This search covers 12 crystals of space group P-6m2. The target maximum zone-centre phonon frequency without LO shift is 756.8 cm⁻¹, within 30.0 cm⁻¹. Candidates are calculated one after the other with r2SCAN+D3(BJ) in the unnamed plane-wave code. The mean nearest-neighbour distance of every candidate is known from earlier calculations:

| candidate | mean nearest-neighbour distance (Å) |
|---|---|
| InTe | 2.813 |
| AlBSbN | 1.991 |
| InS | 2.521 |
| GeSiC2 | 1.816 |
| InSe | 2.643 |
| LaScO3 | 2.216 |
| TaMoSe2S2 | 2.495 |
| AlBAsN | 1.868 |
| WMo3Se8 | 2.526 |
| WMoSe2S2 | 2.466 |
| Ga2TeSe | 2.496 |
| InBAsN | 2.003 |

The choice uses a trend seen before in crystals of space group P-6m2. Crystals of this kind with a larger mean nearest-neighbour distance mostly have a lower maximum zone-centre phonon frequency without LO shift.

First candidate: InTe. Its maximum zone-centre phonon frequency without LO shift comes out at 206.3 cm⁻¹. The last result is too low, so the search moves to a smaller mean nearest-neighbour distance. LaScO3 (2.216 Å) gives 662.2 cm⁻¹. A straight line through the last two results puts the target at a mean nearest-neighbour distance of about 2.092 Å. Closest among those left is InBAsN (2.003 Å), which gives 740.7 cm⁻¹. The run for InBAsN gives 740.7 cm⁻¹. The target is met. Total: three runs.